Which thickness of a film with (10-10) faces gives CdSe (wurtzite) a minimum direct gap of 1.75 eV, to within 0.02 eV? This is determined by calculations with HSE06@PBE in GPAW 26.7.0. The crystal structures had been relaxed beforehand with PBEsol. Calculations are limited to 7.5, 11.2, 14.9 and 18.7 Å.

Run 1, at 7.5 Å: 2.13 eV. Because the first run sat at the edge of the range and its value was too high, the search can only move in one direction. 11.2 Å is next and yields 1.95 eV.

Not yet far enough. The search continues to 18.7 Å, where the result is 1.75 eV. This is within the tolerance, and the search ends after three runs.